Calculations with PET-MAD-S 1.6+D3(BJ) in UPET 0.3.1 are used to find a suitable strain along [001] under uniaxial stress for GaIn3TeSe3 (Cm). The target is a mean nearest-neighbour distance of 2.621 Å. The tolerance is 0.001 Å. Runs are possible only at the following settings: -1, 0, +1 and +2 %.

The starting setting is 0 %. The calculated value there is 2.614 Å. The current value is too low. It is known that stretching a crystal usually moves its atoms apart. The search therefore moves to +1 %, which gives 2.617 Å. A linear estimate from the last two runs puts the target near +2.3 %. The closest setting that can be used is +2 %. It gives 2.621 Å. The result matches the target of 2.621 Å within the tolerance. No further runs are needed.